We look for a crystal with a shear modulus of 17.18 GPa, allowing 2.00 GPa, among 11 crystals of space group R3m that contain sulfur. One candidate at a time is calculated with r2SCAN in the unnamed code.

The table below lists the formation energy of each candidate, taken from earlier calculations.

| candidate | formation energy (eV/atom) |
|---|---|
| ZnBe3SeS3 | -1.0461 |
| Sn4Te3S5 | -0.3318 |
| NbVCS | -0.8621 |
| ZnS | -0.9970 |
| Be3CdSeS3 | -0.9388 |
| MgGaInS4 | -0.9555 |
| Sn4Se3S5 | -0.4753 |
| Sn4TeSeS6 | -0.4375 |
| Cd3HgTe3S | -0.4977 |
| ZnBe3Te2S2 | -0.7144 |
| Cu3AgSO | -0.3099 |

For crystals of space group R3m that contain sulfur, previous results suggest a simple guide: where the formation energy is higher, the shear modulus is mostly lower. The candidates are picked with this in mind.

1. The first calculation, for ZnS, gives a shear modulus of 35.43 GPa.
2. Because this is too high, we try ZnBe3Te2S2, which has a higher formation energy (-0.7144 eV/atom), and obtain 43.84 GPa.
3. Contrary to the rule of thumb, ZnBe3Te2S2 takes the value further from the target. Clearly the formation energy is not the only factor, and we go on. Since the result lies above the target, we turn to a crystal with a higher formation energy. This is Sn4Te3S5, at -0.3318 eV/atom, and it gives 18.06 GPa.

The search ends with this crystal, after three runs.